To determine which of 9 crystals of space group I-4m2 has an effective hole mass of 2.09 mₑ (tolerance 0.10 mₑ), successive LDA calculations were performed in VASP, one candidate at a time. The band gap of each candidate, as obtained in earlier calculations, appears in the table below.

```json
[
  {"candidate": "ScTaSi2O8", "band gap (eV)": 3.704},
  {"candidate": "ScNbSiGeO8", "band gap (eV)": 3.223},
  {"candidate": "ScTaO4", "band gap (eV)": 2.632},
  {"candidate": "YTaO4", "band gap (eV)": 2.533},
  {"candidate": "Si4GeC5", "band gap (eV)": 1.326},
  {"candidate": "Mg2CdHg2Se5", "band gap (eV)": 0.373},
  {"candidate": "TiSi2C3", "band gap (eV)": 0.781},
  {"candidate": "Al2InSb2As", "band gap (eV)": 0.368},
  {"candidate": "HfSiGeSnO8", "band gap (eV)": 2.464}
]
```

In previous work on crystals of space group I-4m2, crystals with a larger band gap were found for the most part to have a larger effective hole mass. This observation informed the order in which candidates were examined. We began with Si4GeC5, for which the effective hole mass was calculated to be 0.47 mₑ. The result lies below the target. The next candidate, ScNbSiGeO8, has a larger band gap (3.223 eV) and gave 3.14 mₑ. A linear estimate based on the two latest results puts the target near a band gap of 2.477 eV. The nearest remaining candidate is HfSiGeSnO8, with 2.464 eV, which yielded 2.09 mₑ. This crystal thus satisfies the target of 2.09 mₑ and concludes the search.